Dependence of the density of Co10NiPd5 (Pm) on strain along [001] under uniaxial stress

The strain along [001] under uniaxial stress required for the density of Co10NiPd5 (Pm) to reach 10.208 g/cm³, within a tolerance of 0.007 g/cm³, is located by a series of PBEsol runs in the unnamed plane-wave code. No settings other than -1, 0, +1 and +2 % were available for the calculations.

An initial run at 0 % yields 10.306 g/cm³. The current value was too high. Given that stretching a crystal usually lowers its density, a run at +2 % was carried out, and 10.209 g/cm³ was found. The result falls within the tolerance, and the search was terminated at this point.